Picking one of the crystals that contain barium by its band gap

The search covers 10 crystals that contain barium, looking for a band gap of 4.68 eV within 0.10 eV. I calculated the band gap for one candidate at a time, with HSE06@PBE in GPAW 26.7.0. The structures were not relaxed with the same method. That step had been done with PBEsol beforehand.

Before starting, we already had the mean atomic mass for all candidates, given in the following table.

| candidate | mean atomic mass (u) |
|---|---|
| BaHf2SnO6 (P4/mmm) | 71 |
| BaBiBrO2 (I4mm) | 92 |
| BaSrZrPbO6 (F-43m) | 62 |
| Ba2CaB2O6 (C2/m) | 39 |
| Ba2MgWO6 (Fm-3m) | 58 |
| BaCaHfSnO6 (F-43m) | 57 |
| BaSrO2 (P-6m2) | 64 |
| BaLiBi (P6_3/mmc) | 118 |
| BaCaZr2O6 (Cmmm) | 46 |
| BaPO3 (P2_1/c) | 43 |

A helpful pattern from earlier work on crystals that contain barium is that those with a higher mean atomic mass mostly have a smaller band gap. We can use that to decide which candidate to try.

I started with BaCaHfSnO6, which gives 5.66 eV.

This is more than the target, which points toward a higher mean atomic mass. BaHf2SnO6, with 71 u, gives 4.33 eV.

A linear estimate from the last two runs gives a mean atomic mass of roughly 67 u. The nearest crystal still available is BaSrO2 (64 u), with a result of 4.29 eV.

The result for BaSrO2 moved away from the target, against the rule of thumb, so the mean atomic mass is not all that counts. The search goes on. Since the value falls short, the next candidate is Ba2MgWO6, whose mean atomic mass of 58 u is lower. The result is 4.68 eV.

This crystal is the answer, since its result is within the tolerance of the target.